At what biaxial strain in the (001) plane does the density of NiWO4 (P2/c) come to 7.707 g/cm³, within 0.010 g/cm³? To answer this, we carried out PBE calculations with VASP 6.6.1. Only the settings -1.5, -0.75, 0, +0.75 and +1.5 % are accessible in these calculations.

A first run at 0 % gives 7.779 g/cm³. At this point the value is too high. It is known that stretching a crystal usually lowers its density. Following this, we chose +0.75 %, which gives 7.705 g/cm³. With this, the target of 7.707 g/cm³ is met within the tolerance, and the search is finished after two runs.